The question was which of 11 crystals that contain silicon would reach an effective hole mass of 1.23 mₑ, to within 0.06 mₑ. To answer it, the effective hole mass was calculated for one candidate after another with PBEsol, using GPAW with local orbitals. The crystal structures used here had been relaxed beforehand with r2SCAN. The table below lists the band gap of each candidate, taken from earlier calculations.

| candidate | band gap (eV) |
|---|---|
| SiGe (C2/c) | 0.51 |
| Be2SiGeP4 (I-4) | 0.84 |
| Be2SiGeAs2P2 (P1) | 0.67 |
| Be2SiSnSbAs3 (P1) | 0.31 |
| Be2SiSnAs4 (I-4) | 0.65 |
| Si2GeSnO8 (C2) | 3.42 |
| Be2SiGeAs4 (I-4) | 0.60 |
| Ti2SiSnO8 (Imm2) | 1.43 |
| SiGeSn2Se4S4 (C2) | 1.74 |
| Si3SnSe7S (P1) | 1.85 |
| SiGe3O8 (C2/m) | 2.13 |

Among crystals that contain silicon, a larger band gap had mostly come with a larger effective hole mass in earlier results, so this trend was followed when picking candidates. The first calculation was for Be2SiGeAs2P2, and the result was 0.27 mₑ. This was too low, so a crystal with a larger band gap was chosen next: SiGeSn2Se4S4, whose band gap was 1.74 eV. It gave 0.82 mₑ. Since the result was below the target, I moved to a larger band gap and took SiGe3O8 (2.13 eV). This gave 1.24 mₑ. This crystal was therefore the one sought, found after three runs.